Which of 14 crystals that contain tin has a formation energy of 0.578 eV/atom, within 0.100 eV/atom? To answer this, we calculate the formation energy with PBE in Quantum ESPRESSO, one candidate at a time. The table below lists the volume per atom of each candidate, taken from earlier calculations.

```
candidate          structure  volume per atom (Å³)
Cd3Sn2PbS6                Pm                23.518
Sc5Sn3              P6_3/mcm                23.594
Sn3N4                  I-43d                15.313
Ba2NbSnO6               Pmm2                14.992
GeSn2C                  Pmm2                22.544
LiCuSn2                P-3m1                21.206
SrSnO3      cubic perovskite                13.911
CuAuSn2                 Pnnm                21.603
Mg2SiSnO6                 R3                10.293
TiGe2SnO6               Pmm2                13.916
NbGe2Sn                P-4m2                28.244
Pt3Sn             Cu3Au type                16.735
Ni4SiSn                P-6m2                12.615
Sr2HfSnO6             P4/mmm                14.082
```

For crystals that contain tin, a larger volume per atom has mostly gone together with a higher formation energy in earlier results. We use this to decide which candidate to try.

1. First we calculate LiCuSn2 and obtain -0.133 eV/atom.
2. Below the target: a larger volume per atom is needed, and Sc5Sn3, at 23.594 Å³, gives -0.684 eV/atom.
3. Contrary to the rule of thumb, Sc5Sn3 takes us further from the target. This shows that the volume per atom is not the only thing that matters, and we go on. As the value falls short of the target, a crystal with a larger volume per atom is chosen next. This is NbGe2Sn, at 28.244 Å³, and the result is 0.521 eV/atom.

NbGe2Sn meets the target with 0.521 eV/atom. The search took three runs.